The question considered here is the strain along [001] under uniaxial stress at which AlCuPt2 (P4/mmm) attains a mean nearest-neighbour distance of 2.658 Å, with a tolerance of 0.002 Å. Calculations with PBEsol, carried out in VASP, are used to answer it. Calculations are available only at 0, +1.2, +2.4 and +3.6 %.

The search begins at +3.6 %, where the result is 2.661 Å. Stretching a crystal usually moves its atoms apart, as is known. As the value so far is too high, the search continues with +1.2 %, which produces 2.644 Å.

Since the runs at +1.2 % and +3.6 % bracket the target, a setting between them is taken next. At +2.4 % the value is 2.652 Å. The target of 2.658 Å lies between the results for +2.4 % and +3.6 %, which are neighbouring settings, but neither result is within the tolerance. The closer of the two is +3.6 %, with 2.661 Å. Linear interpolation between the two results reaches the target at about +3.2 %.